The target was a volume per atom of 25.26 Å³ for TlBiS2 (R-3m), with a tolerance of 0.10 Å³, and the setting to find was the pressure. All runs used r2SCAN in GPAW 26.7.0. I was limited to runs at 0, 1, 2 and 4 GPa, so no intermediate settings were tried.

The starting point was 0 GPa, and the run there gave 27.22 Å³. With the result too high, I used the fact that pressure lowers the volume per atom to pick the side of the next step. 2 GPa gave 26.15 Å³. A straight line through the last two runs reached the target at about 3.7 GPa. The nearest available setting was 4 GPa, which gave 25.28 Å³. So the answer was 4 GPa, where the value came out at 25.28 Å³. In total the search needed three runs.